We look for the biaxial strain in the (001) plane at which Cu4Pt (Immm) has a density of 12.05 g/cm³, within 0.02 g/cm³. The runs use PBEsol in the unnamed code. Only the following settings are available for calculation: 0, +0.8, +1.6 and +2.4 %.

First run: 0 %, result 12.25 g/cm³.

The last result is too high, and stretching a crystal usually lowers its density. Accordingly, +0.8 % is tried next. It yields 12.15 g/cm³.

The linear estimate from the last two runs is about +1.60 %. The next run is at the nearest setting, +1.6 %, and gives 12.05 g/cm³.

The result lies within the tolerance, and the search stops here, after three runs.